**Biaxial strain in the (0001) plane required for a given band gap of GaN (wurtzite)**

The objective is a band gap of 1.578 eV for GaN (wurtzite), to within 0.020 eV, by adjusting the biaxial strain in the (0001) plane. Each run is an LDA calculation in FLEUR MaX-R8.1. All crystal structures had been relaxed with PBE before the present calculations were made. Calculations are available only at the following settings: 0, +1.2, +2.4 and +3.6 %.

A first calculation at 0 % yields 1.712 eV.

With the first run at the limit of the range giving too high a value, the remaining settings all lie on one side of it. Of these, +2.4 % is taken next. The result is 1.415 eV.

The linear estimate based on the last two runs is approximately +1.1 %. The closest setting that can be used is +1.2 %, and it yields 1.582 eV.

This meets the tolerance, and the search is complete after three runs.